Calculations with LDA in VASP are used to find the biaxial strain in the (110) plane at which MoB (I4_1/amd) has a density of 8.990 g/cm³, within 0.020 g/cm³. Only the settings -3.6, -2.4, -1.2 and 0 % are available for runs.

A value of 8.829 g/cm³ results from the initial run at 0 %. The value obtained so far is too low. Since stretching a crystal usually lowers its density, −2.4 % was run next, and 9.143 g/cm³ was obtained. The last two runs, joined by a straight line, point to about −1.2 %. The nearest setting that can be used is −1.2 %, where 8.985 g/cm³ is found. The tolerance is met, and the search is concluded after three runs.